We seek the strain along [010] under uniaxial stress for which the minimum direct gap of SiGe7 (Amm2) equals 0.534 eV within 0.003 eV. The calculations are done with HSE06 using PySCF 2.15.1. The crystal structures were relaxed beforehand with PBE. Only the settings -1, 0, +1 and +2 % were available for the runs.

We begin at -1 %. The result is 0.541 eV. Since the first setting lies at one end of the range, a result that is too high leaves only one side open. The search moves to +1 %. This run gives 0.435 eV. The target lies between the results at -1 % and +1 %. The next run is at 0 %, between them. It gives 0.533 eV. The result is within the tolerance. No further runs are needed.